At which biaxial strain in the (0001) plane does the maximum atomic spin moment of FeNi3 (R-3m) reach 2.37 μB, within 0.01 μB? Calculations with PBE in FLEUR answer this. The structures used here are those relaxed with PBEsol. The accessible settings are limited to -2, -1, 0, +1 and +2 %.

A first run at 0 % yields 2.45 μB. Since the result is too high and the direction is not yet known, a second run at +2 % follows, giving 2.54 μB.

The last two runs, joined by a straight line, reach the target at about -1.8 %. The run at -2 %, the nearest setting, yields 2.27 μB. The results at -2 % and 0 % bracket the target. A run at -1 %, between them, gives 2.37 μB. This meets the target within the tolerance, and no further runs are needed.